Our goal: tune the strain along [11-20] under uniaxial stress until the density of CeIr3 (R-3m) comes to 16.483 g/cm³, to within 0.008 g/cm³. Each run is a PET-OMat-S calculation done in UPET 0.3.1. The list of possible settings is short: -1.6, -0.8, 0, +0.8 and +1.6 %. Nothing outside that list can be run.

The first run is at -1.6 %, and it gives 16.547 g/cm³. The value so far is too high. We know that stretching a crystal usually lowers its density, so the next setting should be on the side this points to. That is -0.8 %, and it gives 16.508 g/cm³.

A straight line through the last two runs reaches the target at about -0.29 %. The nearest setting we can use is 0 %, and it gives 16.466 g/cm³. The settings -0.8 % and 0 % are next to each other, and the target of 16.483 g/cm³ falls between their results. Neither is close enough. The better of the two is 0 %, giving 16.466 g/cm³. If we join the two results with a straight line, it reaches the target at about -0.32 %.